**Mean nearest-neighbour distance of VW4N5 (P-6m2) as a function of biaxial strain in the (0001) plane**

This search uses PET-OMAD-S in UPET 0.3.1 to find out at which biaxial strain in the (0001) plane the mean nearest-neighbour distance of VW4N5 (P-6m2) comes to 2.1423 Å, within 0.0008 Å. The available settings are limited to -2.25, -1.5, -0.75 and 0 %.

The search opens with a run at 0 %. The result is 2.1484 Å. The value so far is too high. Since stretching a crystal usually moves its atoms apart, the next run uses −1.5 %, which gives 2.1408 Å. Since the target falls between the results at −1.5 % and 0 %, we try −0.75 %, which lies in between. The result is 2.1446 Å. The search ends without a match. The target of 2.1423 Å falls between the results for the neighbouring settings −1.5 % and −0.75 %, and both miss the tolerance. −1.5 % comes closest with 2.1408 Å. Interpolating linearly puts the target at roughly −1.20 %.